Finding the pressure at which AgCl (rock salt) has a desired lattice parameter a

Using UPET 0.3.1 with PET-OMat-S, we searched for the pressure that brought the lattice parameter a of AgCl (rock salt) to 5.460 Å, within a tolerance of 0.007 Å. Only the settings 0, 1, 2 and 4 GPa were available for the calculations.

The first run, at 0 GPa, gave 5.603 Å. Because pressure usually shortens the lattice parameters and the last result was too high, the search proceeded to 1 GPa. This run gave 5.562 Å. A linear estimate based on the last two runs gave about 3.5 GPa, and the next calculation was made at the nearest setting, 4 GPa. It gave 5.460 Å. The result was accordingly accepted as matching the target of 5.460 Å, and the search was stopped.